A search over pressure for a given band gap in ZnAg2SnS4 (I-42m)

For ZnAg2SnS4 (I-42m), we look for the pressure that brings the band gap to 0.37 eV, allowing a tolerance of 0.01 eV. Each run is a calculation with PBEsol in GPAW. The crystal structures were relaxed beforehand with HSE06. The calculations are limited to a fixed set of settings, namely 0, 1.5, 3, 4.5 and 6 GPa, and no values in between are available.

We begin at 3 GPa and obtain 0.31 eV. The result lies below the target, and one run alone does not tell us the direction. At 6 GPa we get 0.37 eV. With this the target of 0.37 eV is reached within the tolerance, and the search ends after two runs.